Finding the biaxial strain in the (0001) plane that gives Zr2Ti2VN5 (R-3m) a desired volume per atom

At which biaxial strain in the (0001) plane does the volume per atom of Zr2Ti2VN5 (R-3m) come to 10.692 Å³, within 0.020 Å³? We settle this by calculations with PBE in SIESTA. Calculations are available only at the following settings: -1.6, -0.8, 0, +0.8 and +1.6 %.

Starting at 0 %, the result is 10.503 Å³. With the result too low, we can rely on a simple physical fact: stretching a crystal usually gives it more volume. The setting that this suggests next is +1.6 %, and it gives 10.702 Å³.

That is close enough to the target of 10.692 Å³, and the search stops. An interpolation between the runs places the exact value of 10.692 Å³ at roughly +1.520 %.